The question is at which biaxial strain in the (0001) plane the band gap of CaMgC2O6 (R-3) reaches 7.234 eV, within 0.004 eV. I answered it with HSE06@PBE calculations in GPAW 26.7.0. Before these calculations, the structures had been relaxed with a different method, PBEsol. The settings available are -3.6, -2.4, -1.2 and 0 %. No other values can be run.

A first calculation at −3.6 % comes out at 7.173 eV. Since the opening run sat at an extreme of the available settings and fell short, there is only one direction left to go. The next choice is therefore −1.2 %, which gives 7.236 eV. That is within the tolerance, so the search stops here.